For Ti2TaAl6 (C222), a lattice parameter c of 6.90 Å is targeted, with a tolerance of 0.01 Å. The pressure is varied, and each setting is calculated with PBEsol in GPAW 26.7.0. Only the settings 0, 5, 10 and 20 GPa are accessible in the calculations.

The first run, at 0 GPa, gives 6.97 Å. It is known that pressure usually shortens the lattice parameters. With the current value too high, this fixes the side on which the next setting lies. The run at 5 GPa gave 6.90 Å. The target was 6.90 Å, and this result lies within the tolerance. The search therefore ends.